Among 9 crystals of space group Cm, a crystal with a band gap of 1.74 eV, within 0.06 eV, was sought. The band gap was calculated for one candidate at a time with r2SCAN in GPAW 26.7.0. Atomic positions and cell parameters were taken from earlier relaxations with PBE.

Known values of the mean atomic mass for the candidates are as follows.

```
candidate	mean atomic mass (u)
Al2GaP3	36.10
AlGaIn4As3P3	72.81
Nb3As3I2Br	93.02
Al3BN4	18.47
Al2SbAs	62.66
Al6SbAs4P	51.19
Al3BiO6	38.59
AlGa7As8	69.65
AlGa3As2P2	55.99
```

Within crystals of space group Cm, earlier results link a higher mean atomic mass to a smaller band gap in most cases. The candidates were chosen on this basis.

The search starts with AlGa7As8, which gives 0.76 eV.

Since the value falls short of the target, AlGa3As2P2 was taken next because of its lower mean atomic mass of 55.99 u. The result is 1.56 eV.

A straight line through the last two points reaches the target at a mean atomic mass of about 52.92 u. Among the candidates not yet calculated, Al6SbAs4P (51.19 u) is closest and yields 1.61 eV.

From a straight line through the previous two results, the target corresponds to a mean atomic mass of about 38.71 u. Al3BiO6, at 38.59 u, is nearest among those left. Its result is 1.75 eV.

The result matches the target of 1.74 eV within the tolerance, so this is the crystal sought.